We want the pressure that brings the lattice parameter a of Cu3Rh (Cmme) to 2.6493 Å, allowing 0.0007 Å either way. Calculations with PBEsol in GPAW 26.7.0 settle this. Calculations are only available at the following settings: 0, 2, 4 and 6 GPa.

Our first run is at 0 GPa and gives 2.6581 Å. The value so far is too high. Since pressure usually shortens the lattice parameters, the next setting to try is 2 GPa, which gave 2.6534 Å. The linear estimate from the last two runs is about 3.7 GPa. The nearest setting we can use is 4 GPa, and it gives 2.6489 Å. This meets the target of 2.6493 Å within the tolerance, so no further runs are needed.